I wanted to find out which of 11 crystals that contain tin had a mean nearest-neighbour distance of 2.311 Å, within 0.050 Å. The candidates were calculated one at a time with LDA in CP2K.

The table below gives the mean atomic mass of every candidate, which was known before the search.

```
candidate	structure	mean atomic mass (u)
SnCO4	P4/nbm	32.5
Si2Ge9Sn	Cm	69.0
SiSn	C2/m	73.4
CuSnO2	I4mm	53.6
SnSiO3	Amm2	39.0
Sn4TeSe6S	Cm	92.4
CdSnTe2	R-3m	121.6
Si4Ge6SnPb	Pmm2	72.8
CdSn3S4	Pm-3m	74.6
CdSnI4	C2/m	123.1
TiSi2SnS8	P-42m	39.9
```

Earlier results showed a trend for crystals that contain tin: those with a higher mean atomic mass mostly had a larger mean nearest-neighbour distance. This guided which candidate was tried.

The first calculation was for SiSn, and the result was 2.447 Å. This was too high, so a crystal with a lower mean atomic mass was chosen next: Si2Ge9Sn, whose mean atomic mass was 69.0 u. It gave 2.404 Å. The value was too high. The next candidate therefore had a lower mean atomic mass: CuSnO2, with 53.6 u, which gave 2.027 Å. The search was stopped because no untried candidate had a mean atomic mass between 53.6 u and 69.0 u, which was the range where the results and the search rule placed the wanted crystal. The nearest value found was 2.404 Å, for Si2Ge9Sn.